This search looked for a crystal among 12 crystals of space group P2/m whose Young's modulus came to 74.5 GPa within 7.0 GPa, calculating each candidate in turn with SevenNet-0 in SevenNet 0.13.0.

Earlier calculations had already given the mean nearest-neighbour distance of every candidate. These values were as follows.

| candidate | mean nearest-neighbour distance (Å) |
|---|---|
| BaLuAl4Ge4 | 2.66 |
| ZrHfNb2N4 | 2.23 |
| MnFeNiPt | 2.56 |
| TaNb3Se8 | 2.58 |
| In6CoCu2Au3 | 2.72 |
| WGe2SnO8 | 1.95 |
| ScInCu2O4 | 1.93 |
| YScAl2N4 | 2.17 |
| FeCo3 | 2.40 |
| TiIrRu2O8 | 1.97 |
| Li2VAlO4 | 2.01 |
| Ni3Ag3Au2Sn4 | 2.69 |

Among crystals of space group P2/m, a larger mean nearest-neighbour distance had mostly gone with a lower Young's modulus in earlier results, and the candidates were chosen accordingly.

1. The first candidate, Ni3Ag3Au2Sn4, gave a Young's modulus of 29.4 GPa.
2. The value lay below the target. MnFeNiPt, with a smaller mean nearest-neighbour distance of 2.56 Å, was calculated next and gave 176.9 GPa.
3. The linear estimate from the last two results pointed to a mean nearest-neighbour distance of about 2.65 Å, and BaLuAl4Ge4, whose mean nearest-neighbour distance was 2.66 Å, came closest of the remaining crystals. It gave 39.7 GPa.
4. From the last two results, a straight line gave a mean nearest-neighbour distance of roughly 2.63 Å for the target. TaNb3Se8, with 2.58 Å, was nearest among those left and gave 84.5 GPa.

After four runs, the search was closed with no crystal found. The guiding rule and the earlier results placed the mean nearest-neighbour distance of the wanted crystal between 2.58 Å and 2.66 Å. No candidate left to try lay in this interval. The nearest value obtained was 84.5 GPa, for TaNb3Se8.